## Setting pressure to reach a chosen lattice parameter c in ScAlP2 (P3m1)

At which pressure does the lattice parameter c of ScAlP2 (P3m1) reach 6.6582 Å, within 0.0040 Å? This is determined here through PET-OMat-S calculations in UPET 0.3.1. Calculations are available only at the following settings: 0, 1, 2 and 4 GPa.

The run at 0 GPa returns 6.6867 Å. At this stage the result is too high. It is known that pressure usually shortens the lattice parameters. The search therefore moves to 1 GPa, where the value is 6.6656 Å.

Because the previous step fell short, the search proceeds further, to 2 GPa. The value obtained is 6.6453 Å. Although the target of 6.6582 Å lies between the results for the neighbouring settings 1 GPa and 2 GPa, neither is within the tolerance. The closest result belongs to 1 GPa, namely 6.6656 Å. By linear interpolation, the target would be reached at approximately 1.4 GPa.